At which isotropic strain does the energy above the undeformed crystal of SiO2 (rutile) reach 36 meV/atom, within 3 meV/atom? We answer this with calculations using LDA in the unnamed plane-wave code. The available settings are +0.6, +1.2, +1.8, +2.4 and +3 %, and runs can only be done at these values.

At +1.8 %, the first calculation gives 21 meV/atom. Our result is too low, so we need to move the setting. We know that the energy rises as the crystal is deformed further. That points us to +3 %, which gives 56 meV/atom. The target is somewhere between the results at +1.8 % and +3 %. A run at +2.4 %, between them, gives 36 meV/atom. That is close enough to the target of 36 meV/atom, so the search stops here after three runs.